Screening crystals of space group I4/mmm for a target effective electron mass

The question is which of 13 crystals of space group I4/mmm has an effective electron mass of 0.302 mₑ, within 0.020 mₑ. I calculate the effective electron mass with PBEsol in Quantum ESPRESSO, one candidate at a time.

From earlier calculations, the candidates have the following values of minimum direct gap.

```
candidate	minimum direct gap (eV)
Ba3In2O5F2	2.72
Sr3Al2O6	2.28
SrLi2Nb2O7	2.00
SrCu2Se2	0.85
Ca4Sb2O	1.11
Cs3Rb2I3Br2	3.68
Na2La2Ti3O10	2.24
SiO2	5.40
Ba3Y2O5F2	3.71
Sr4Sb2O	1.02
Ba3In2O6	1.48
Li2SiN2	1.64
Na2BeO2	2.51
```

For crystals of space group I4/mmm, earlier results show the minimum direct gap and the effective electron mass mostly rising together. I use this to pick the next candidate.

For Cs3Rb2I3Br2, the first candidate, the effective electron mass comes out at 0.355 mₑ. Too high, so I move to a smaller minimum direct gap. Ba3In2O5F2 has 2.72 eV and comes out at 0.327 mₑ. A linear estimate places the target at a minimum direct gap near 1.86 eV. Among the remaining crystals, SrLi2Nb2O7 with 2.00 eV is closest. It gives 0.409 mₑ. Against the rule of thumb, SrLi2Nb2O7 takes me further from the target. Clearly more than the minimum direct gap matters. Since the result lies above the target, I pick Ca4Sb2O, whose minimum direct gap is smaller at 1.11 eV. It gives 0.204 mₑ. A straight line through the last two results puts the target at a minimum direct gap of about 1.54 eV. Of the crystals left, Ba3In2O6 comes nearest (1.48 eV), and it gives 0.310 mₑ. It falls within the tolerance, so this crystal is the one, found after five runs.